**Finding the pressure that gives Al2Ga2SbAs3 (Fmm2) the wanted density**

We want the pressure that brings the density of Al2Ga2SbAs3 (Fmm2) to 4.759 g/cm³, allowing 0.010 g/cm³ either way. Calculations with PBEsol in VASP 6.6.1 settle this. Calculations are only available at the following settings: 0, 1, 2, 3 and 4 GPa.

The starting point is 0 GPa, with a result of 4.623 g/cm³. So far the result is too low. We know that pressure raises the density, and that points the search toward 2 GPa. The run with 2 GPa gave 4.757 g/cm³. That falls within the tolerance, which finishes the search after two runs.